In this protocol the biaxial strain in the (0001) plane is varied until the strain normal to the plane of W3MoTe4S4 (P3m1), calculated with rev-vdW-DF2 in VASP 6.6.1, matches -0.53 % within 0.10 %. Runs are available at -2, -1, +1 and +2 % and at no other setting.

At +2 %, the starting point of the search, the result is -1.07 %. As the current result is too low and a crystal that is stretched in a plane usually gets thinner across it, the search continues on the side this indicates, with +1 %. That run gives -0.55 %. The result therefore agrees with the target of -0.53 % within the tolerance, and no further runs are needed.